For Sc2Ni2SnTe (R3m), the task is to tune the pressure until the density is 6.75 g/cm³ to within 0.03 g/cm³. The calculations were done with PET-OMat-S in UPET. Runs are limited to 0, 3, 6 and 9 GPa, and no other settings are available.

I started at 0 GPa and got 6.53 g/cm³. The value so far is too low. Since pressure raises the density, the next setting to try is 6 GPa, which gave 6.90 g/cm³. A straight-line fit to the last two runs points to about 3.6 GPa. The nearest setting is 3 GPa, with a result of 6.73 g/cm³. The search ends at 3 GPa, with 6.73 g/cm³ against 6.75 g/cm³, after three runs in total.